Goal: a minimum direct gap of 3.672 eV (tolerance 0.004 eV) for Mg2AlTlCl8 (Cmmm), by adjusting the pressure. Method: HSE06@PBE in GPAW. The geometries come from a prior relaxation with PBEsol. Only the settings 0, 0.5, 1, 1.5 and 2 GPa are open to me for calculations.

I began with a run at 0 GPa, which gave 4.913 eV. I started at the end of the available range and got a value that was too high. That leaves only the settings on one side, and I continued with 0.5 GPa, which gave 3.695 eV. The last step went the right way but not far enough, so I ran 1 GPa next. It gave 3.685 eV. From a straight line through the last two runs I expected the target near 1.65 GPa. The run at 1.5 GPa, the nearest setting, gave 3.674 eV. The result lies within the tolerance of the target, so no further runs are needed.

For reference, I collect every run from this section below, in the order they were carried out.

| pressure (GPa) | minimum direct gap (eV) |
|---|---|
| 0 | 4.913 |
| 0.5 | 3.695 |
| 1 | 3.685 |
| 1.5 | 3.674 |